This search looks for the biaxial strain in the (001) plane at which the volume per atom of K3TeF (Pm-3m) equals 28.06 Å³, to within 0.10 Å³. All runs are done with PBE+D3(BJ) in CP2K. A run can be set up at -2.4, -1.2, 0, +1.2 and +2.4 %, but not at any other setting.

At 0 %, the first value is 28.67 Å³. So far the result is too high. It is known that stretching a crystal usually gives it more volume. This points to -2.4 % as the next setting, which gives 27.60 Å³. A straight line through the last two runs reaches the target at about -1.4 %. The nearest available setting is -1.2 %, which gives 28.13 Å³. That lies within the tolerance around the target of 28.06 Å³. The search stops here.